Screening crystals of space group P3m1 for a specified minimum direct gap

Out of 10 crystals of space group P3m1, I looked for one with a minimum direct gap of 2.3 eV, within 0.1 eV. Each candidate was calculated in turn using PBEsol in ABINIT 10.8.3.

For each candidate, the known mean atomic mass is shown in the table below.

```
candidate   mean atomic mass (u)
Mg2ZnCdS4                  44.33
Al3SbAsP                   51.43
Al2BAs2P                   40.93
Mg2ZnCdSe4                 67.79
Al5GaSb6                   77.93
AlGa2Sb2As                 80.81
YScN2                      40.47
Mg2ZnCdTe4                 92.10
ScAl4BN6                   20.64
HgPb2Te2Se                158.19
```

The choice of candidates was guided by earlier results for crystals of space group P3m1, in which a higher mean atomic mass is mostly accompanied by a smaller minimum direct gap.

First, Al2BAs2P was calculated, and the result is 0.6 eV. As this is too low, a crystal with a lower mean atomic mass was needed, and ScAl4BN6, at 20.64 u, gives 2.3 eV. This is close enough to 2.3 eV to meet the tolerance, so this crystal is the one that was wanted.